**Which of the crystals of space group P4/mmm that contain palladium has the wanted maximum atomic spin moment?**

Which of 12 crystals of space group P4/mmm that contain palladium has a maximum atomic spin moment of 2.441 μB, within 0.040 μB? The maximum atomic spin moment is calculated with PBEsol in VASP, one candidate at a time. For each candidate, the volume per atom was obtained in earlier calculations. The values are collected here.

| candidate | volume per atom (Å³) |
|---|---|
| TiFePd6 | 14.2 |
| FeCo2Pd | 11.8 |
| Mn2Pd5Pt | 14.3 |
| Fe9CoPd2 | 11.9 |
| Fe3Pd4Pt | 13.7 |
| FeNiPd2 | 12.9 |
| Fe5Co3Pd2 | 11.9 |
| Ho2ZnPd | 21.2 |
| Mn2CoPd | 12.8 |
| Fe9Pd2Pt | 12.4 |
| Ni6PdPt | 11.6 |
| MnFe6Pd | 11.6 |

To pick the next candidate, we use a trend seen in earlier results for crystals of space group P4/mmm that contain palladium: a larger volume per atom mostly comes with a larger maximum atomic spin moment. We start with Fe5Co3Pd2. Its maximum atomic spin moment comes out as 2.977 μB. With the value above the target, MnFe6Pd is chosen for its smaller volume per atom of 11.6 Å³. It yields 2.424 μB. Since the result lies within the tolerance, the search is over and this crystal is the one sought.